### A search of crystals of space group R-3m that contain palladium for a chosen elastic constant C13

The question is which of 11 crystals of space group R-3m that contain palladium has an elastic constant C13 of 49.48 GPa, within 3.00 GPa. The elastic constant C13 is calculated with SevenNet-0 in SevenNet, one candidate at a time. Earlier calculations give the mean nearest-neighbour distance of each candidate, as listed in the table below.

| candidate | mean nearest-neighbour distance (Å) |
|---|---|
| CoPdRu2Si8 | 2.36 |
| Pd3GePb2 | 2.74 |
| Co3NiPd4 | 2.65 |
| In2Pd3Ge | 2.65 |
| NaPd4Sb2 | 2.74 |
| Fe2Co3Pd3 | 2.47 |
| LiY3Zn2Pd2 | 2.77 |
| FePd | 2.66 |
| AlPd | 2.64 |
| Pd3GeSn2 | 2.67 |
| CoNi3Pd4 | 2.64 |

The choice is guided by earlier results for crystals of space group R-3m that contain palladium, in which the elastic constant C13 mostly falls as the mean nearest-neighbour distance rises. The crystal Co3NiPd4 comes first, and its elastic constant C13 turns out to be 107.00 GPa. To bring the result down, a crystal with a larger mean nearest-neighbour distance is needed, and LiY3Zn2Pd2, with a mean nearest-neighbour distance of 2.77 Å, gives 48.24 GPa. This result lies within the tolerance, and the crystal is the one sought.